Using LDA (VWN) in FLEUR MaX-R8.1, I vary the share of In replaced by Sc until the band gap of InN (zinc blende) is 1.23 eV to within 0.04 eV. The crystal structures had been relaxed with r2SCAN before these calculations. For this, I am restricted to runs at 0, 25, 50, 75 and 100 %.

First setting tried: 100 %. Result: 2.31 eV.

My starting point was already at the end of the range, and the result there was too high. That leaves only one direction to go, so the next run was 75 %, which gave 2.16 eV.

Still short of the target after a step the right way. I tried 50 %, further on: 1.22 eV.

This is within tolerance, so the search ends after three runs.

Interpolated between the runs, the setting for exactly 1.23 eV is about 50.3 %.